Objective: the biaxial strain in the (001) plane at which Ge2SiN4 (P2_1/m) has a minimum direct gap of 4.33 eV, to within 0.02 eV. Method: HSE06@PBE as implemented in GPAW. The calculations used structures relaxed at the LDA level. Calculations are available only at the following settings: 0, +1, +2 and +3 %.

The search starts at 0 %, giving 4.69 eV. With the first result, obtained at the end of the range, exceeding the target, the remaining candidates all lie on one side. +1 % follows and yields 4.59 eV. From a straight line through the last two runs, the target lies at about +3.6 %. The run at +3 %, the closest available setting, gives 4.32 eV. With this result inside the tolerance, the search concludes after three runs.